# Strain along [001] under uniaxial stress needed for a given volume per atom in Cu2ZnSnSe4 (I-42m)

We search for the strain along [001] under uniaxial stress that brings the volume per atom of Cu2ZnSnSe4 (I-42m) to 23.70 Å³. The tolerance is 0.01 Å³. All runs use PET-OMat-S in UPET 0.3.1. Runs are possible only at -3, -2, -1 and 0 %.

We start at 0 %. The result is 23.87 Å³.

So far the result is too high. Since stretching a crystal usually gives it more volume, the next run uses -2 %. The result is 23.75 Å³.

A linear estimate from the last two runs points to about -2.8 %. We run at -3 %, the closest setting available. The result is 23.70 Å³.

This is within the tolerance of the target, 23.70 Å³. The search ends here, after three runs.